For AlGa3O6 (R3), the biaxial strain in the (0001) plane that gives a mean nearest-neighbour distance of 1.949 Å, within 0.001 Å, is sought with GFN1-xTB calculations in tblite. The search is limited to runs at -1, 0, +1 and +2 %.

Run one: −1 %, with 1.922 Å. So far the result is too low, and stretching a crystal usually moves its atoms apart. The search therefore moves to +1 %: 1.940 Å. A linear estimate from the last two runs puts the target near +2.0 %. The closest setting, +2 %, yields 1.949 Å. This is within tolerance of the target, 1.949 Å, and the search ends after three runs.